One candidate at a time, calculations with r2SCAN in Quantum ESPRESSO determine the band gap until one of 12 crystals that contain fluorine gives 3.0 eV within 0.3 eV. The geometries rest on a prior relaxation with PBEsol, a different method from the one used for the values.

Below, the table shows the mean atomic mass of each candidate, available beforehand.

| candidate | structure | mean atomic mass (u) |
|---|---|---|
| Cs4IClF2 | P4/mbm | 91 |
| YScF6 | Fm-3m | 31 |
| NaAgF2 | P4/mmm | 42 |
| RbAlF4 | P4/mbm | 31 |
| K2HgF4 | I4/mmm | 51 |
| Cs4IClF2 | P4/m | 91 |
| LaYCF | R3m | 65 |
| Hg3NF3 | Pm-3m | 96 |
| Na2CrNiF7 | Imma | 26 |
| SrCa2F6 | I4/mmm | 31 |
| NaBrF | I4/mmm | 41 |
| CsRbMg2F6 | P4/mmm | 38 |

The search relies on a trend from earlier results for crystals that contain fluorine: where the mean atomic mass is higher, the band gap is mostly smaller.

The search starts with K2HgF4, whose band gap comes out at 2.3 eV.

Since the value lies below the target, the search picks NaAgF2, whose mean atomic mass of 42 u is lower. It gives 1.0 eV.

The step to NaAgF2 goes the wrong way despite the rule of thumb. The mean atomic mass guides the search only roughly. Since the value lies below the target, the search picks Na2CrNiF7, whose mean atomic mass of 26 u is lower. It gives 2.9 eV.

This crystal is the one the search looks for, so the search stops here.